To find a crystal among 11 films with (110) faces whose ionisation energy is 8.37 eV, within 0.20 eV, we run r2SCAN+rVV10 calculations in VASP for one candidate at a time. The geometries used here come from an earlier relaxation with PBEsol. For each candidate the band gap is already known from earlier calculations. These values are collected below.

| candidate | crystal structure | film | band gap (eV) |
|---|---|---|---|
| In2SbAs(110) | – | 9 Å, Sb at the surface | 0.891 |
| TiO2(110) | rutile | 13.0 Å | 2.466 |
| HfSiO4(110) | I4_1/amd | 11.6 Å | 5.120 |
| Be3Te2Se(110) | – | 12 Å, Se at the surface | 2.020 |
| Pb4Se3S(110) | P4/mmm | 6.0 Å | 1.641 |
| AlSb(110) | zinc blende | 17.4 Å | 0.833 |
| BaTe(110) | – | 10 Å, Ba at the surface | 1.817 |
| SnPbTe2(110) | – | 10 Å, Sn at the surface | 0.292 |
| BeTe(110) | – | 12 Å, Te at the surface | 1.996 |
| GaBi(110) | zinc blende | 9.0 Å | 0.233 |
| ScPO4(110) | I4_1/amd | 7.0 Å | 4.720 |

Since earlier results for films with (110) faces show that a larger band gap mostly goes with a higher ionisation energy, this trend serves as a guide in the search.

The search opens with BaTe(110), whose ionisation energy is 4.20 eV.

That falls short, so a crystal with a larger band gap is next. For HfSiO4(110), with a band gap of 5.120 eV, we find 8.29 eV.

This is the crystal that was sought, so the search ends here.